Search for a specified density among crystals that contain ruthenium

Among 14 crystals that contain ruthenium, a crystal with a density of 7.32 g/cm³ within 0.20 g/cm³ is sought. The density is obtained for one candidate after another from PBE calculations in Quantum ESPRESSO 7.5. Each candidate is listed below together with its known mean atomic mass.

| candidate | mean atomic mass (u) |
|---|---|
| MnCo9PtRu (P3m1) | 73.46 |
| TiTaRu2 (Pmma) | 107.74 |
| Co2PdRuSi8 (P4/mmm) | 45.84 |
| NiRuSi3 (I4mm) | 48.80 |
| SrRu2As2 (I4/mmm) | 87.92 |
| NiPdRu6Si4 (Pm) | 73.66 |
| CoNiPtRu (Pmmm) | 103.44 |
| Ru2Mo2P3C (P3m1) | 62.37 |
| AlNiAgRu (F-43m) | 73.65 |
| CoIr2RuSi8 (P2/m) | 64.09 |
| IrRuSi2 (P4/mmm) | 87.36 |
| NbRu2Mo (P4mm) | 97.75 |
| LiLa2RuO6 (P2_1/c) | 48.18 |
| Sr2ZrRuO6 (Pmna) | 46.35 |

Previous results for crystals that contain ruthenium suggest that a higher mean atomic mass is mostly accompanied by a higher density. The next candidate is chosen on this basis. Starting with LiLa2RuO6, the calculation yields a density of 6.32 g/cm³. Since the result falls short of the target, the next candidate should have a higher mean atomic mass. This is CoIr2RuSi8 (64.09 u), which gives 7.19 g/cm³. This crystal meets the target of 7.32 g/cm³ within the tolerance and is the one sought.